Finding the biaxial strain in the (001) plane that gives Sr2TiMnO6 (P4/mmm) a wanted in-plane stress

We want the in-plane stress of Sr2TiMnO6 (P4/mmm) to be 4.31 GPa, within 0.50 GPa, and vary the biaxial strain in the (001) plane to get there. The calculations use PBEsol in CP2K. The calculations are limited to -1.6, -0.8, +0.8 and +1.6 %, and no other settings are possible.

A first calculation at -1.6 % gives -6.63 GPa. So far the result is too low. From physics we know that more stretching needs more tensile stress. Following that, the next run is at +0.8 %, which gives 2.81 GPa. The value came closer but is still short of the target, so we continue to +1.6 % and get 5.39 GPa. Result: no setting found. Between +0.8 % and +1.6 % there is no further setting to try, and the target 4.31 GPa lies between their results without either being within the tolerance. Closest: +1.6 %, 5.39 GPa. Estimated crossing by a straight line: about +1.27 %.

For reference, here are the runs described above, listed in the order they were done.

```
strain (%),in-plane stress (GPa)
-1.6,-6.63
0.8,2.81
1.6,5.39
```